Matching a wanted density of states near the Fermi level among crystals that contain tantalum

Our goal is a crystal with a density of states near the Fermi level of 0.358 states/eV per atom, within 0.020 states/eV per atom, among 8 crystals that contain tantalum. With RPBE in Elk, we calculate one candidate at a time until we find one. The structures entering these calculations come from an earlier relaxation with PBE.

We can use the mean atomic mass, which is already known for all candidates, and which the table below lists.

<table>
<tr><th>candidate</th><th>structure</th><th>mean atomic mass (u)</th></tr>
<tr><td>TaAl</td><td>R-3m</td><td>104.0</td></tr>
<tr><td>Ta6PdPt</td><td>P4/mmm</td><td>173.4</td></tr>
<tr><td>TaNbC2</td><td>R-3m</td><td>74.5</td></tr>
<tr><td>TaC</td><td>P6_3/mmc</td><td>96.5</td></tr>
<tr><td>Ta2W</td><td>P-3m1</td><td>181.9</td></tr>
<tr><td>TaMoN2</td><td>P-6m2</td><td>76.2</td></tr>
<tr><td>TaWGe2</td><td>R-3m</td><td>127.5</td></tr>
<tr><td>TaWC2</td><td>R-3m</td><td>97.2</td></tr>
</table>

The choice of candidates is guided by earlier results for crystals that contain tantalum, in which a higher mean atomic mass mostly comes with a higher density of states near the Fermi level.

1. Our first choice is Ta2W. Its density of states near the Fermi level is 0.995 states/eV per atom.
2. Too high. A crystal with a lower mean atomic mass should bring us closer, so we try TaMoN2 with 76.2 u, which gives 0.407 states/eV per atom.
3. Since we are above the target, the next candidate should have a lower mean atomic mass. We choose TaNbC2, whose mean atomic mass is 74.5 u, and get 0.349 states/eV per atom.

This is the crystal we wanted, found after three runs.